## Finding the strain along [001] under uniaxial stress that gives BaRh2As2 (I4/mmm) a chosen density

For BaRh2As2 (I4/mmm), the aim is a density of 7.621 g/cm³, within 0.006 g/cm³. The strain along [001] under uniaxial stress is varied, and each setting is calculated with PET-MAD-S 1.6 in UPET 0.3.1. Runs can be carried out at -1, 0, +1 and +2 %, and at no other setting.

The initial run is made at +2 % and gives 7.542 g/cm³. So far the value is too low. The relevant fact is that stretching a crystal usually lowers its density. Accordingly, +1 % is tried next. Its result is 7.580 g/cm³. A straight line through the last two runs reaches the target at about -0.1 %. The nearest available setting is 0 %, which gives 7.620 g/cm³. This lies within the tolerance of the target, and the search ends.